This section follows a search for the biaxial strain in the plane normal to [001] that gives FeS2 (Pnnm) a minimum direct gap of 1.32 eV, within 0.01 eV, the minimum direct gap being calculated with PBEsol in the unnamed plane-wave code. Only the settings -2.67, -2.06, -1.75, 0 and +4.24 % are open to calculation, which means that the value in question has to be located within this fixed set.

The first run, at 0 %, gives 1.23 eV.

The value so far lies below the target, but one run alone does not reveal the direction in which to move, so a second is made at -2.06 %, giving 1.35 eV.

The last two runs, joined by a straight line, suggest that the target is reached at about -1.54 %. We therefore take -1.75 %, the nearest setting, and obtain 1.33 eV.

This meets the target 1.32 eV within the tolerance, which concludes the search after three runs.